Strain along [11-20] under uniaxial stress needed for a given volume per atom of MgCO3 (R-3c)

Which strain along [11-20] under uniaxial stress gives MgCO3 (R-3c) a volume per atom of 9.849 Å³, within 0.009 Å³? Runs with PBE+D3 in CP2K are used to find it. Runs are available only at 0, +1.2, +2.4 and +3.6 %.

At 0 %, the first run gives 9.730 Å³. So far the result is too low. Because stretching a crystal usually gives it more volume, the search moved to +1.2 %. That run gave 9.786 Å³. A straight line through the last two runs reaches the target at about +2.6 %. The nearest available setting is +2.4 %. It gives 9.845 Å³. This value lies close enough to the target of 9.849 Å³. The search is complete.